### Search over pressure for a chosen lattice parameter a of CdSnSeS (P4/mmm)

For CdSnSeS (P4/mmm) we search for the pressure that gives a lattice parameter a of 4.0827 Å within 0.0040 Å. Each run is a PBE calculation in VASP. Calculations can be done at 0, 1, 2, 3 and 4 GPa, and at no other setting.

At 0 GPa the result is 4.1294 Å. The current result is too high. It helps to recall that pressure usually shortens the lattice parameters. Following that, we moved to 2 GPa, with a result of 4.0820 Å. That meets the target of 4.0827 Å within the tolerance, so no further runs are needed.